# Adjustment of the band gap of MgZn3Se2S2 (P3m1) by variation of the pressure

This page records a search for the pressure that gives MgZn3Se2S2 (P3m1) a band gap of 1.87 eV, within 0.02 eV. All runs were made with WC in FLEUR MaX-R8.1. All structures had been relaxed beforehand, with PBEsol. The runs are restricted to 0, 2, 4 and 8 GPa.

First, 0 GPa is tried. This gives 1.66 eV. Too low a value was returned by the first run, made at an extreme setting. This left settings on a single side, of which 2 GPa was taken next. It gave 1.77 eV. From a straight line through the last two results, the target is expected near 3.8 GPa. The run is made at 4 GPa and gives 1.87 eV. The result lies close enough to the target, and no further runs are needed. In total, three runs were made.